Task: among 8 crystals that contain arsenic, locate one whose band gap lies within 0.1 eV of 1.7 eV. Each candidate gets its own HSE06 calculation in the unnamed code. We take structures that were relaxed beforehand with r2SCAN, not with the method of these calculations.

For guidance we list the known mean atomic mass of each candidate:

| candidate | mean atomic mass (u) |
|---|---|
| Al3GaInAs5 (R3m) | 64.01 |
| TaWMo2As4 (Pmm2) | 107.05 |
| B2AsP (Cm) | 31.88 |
| ZnGeAsP (P-4) | 60.98 |
| GaIn3As4 (R3m) | 89.23 |
| Al5SbAs3P (R3m) | 51.24 |
| Ga3In2As2P3 (R3m) | 68.16 |
| GaAs (Pa-3) | 72.32 |

Earlier results for crystals that contain arsenic show that those with a higher mean atomic mass mostly have a smaller band gap. This guides the choice of candidates.

We begin the search at GaIn3As4, which yields 0.3 eV. Too low. We pick B2AsP with a lower mean atomic mass of 31.88 u and obtain 1.8 eV. That settles it. This crystal is the one sought, found after two runs.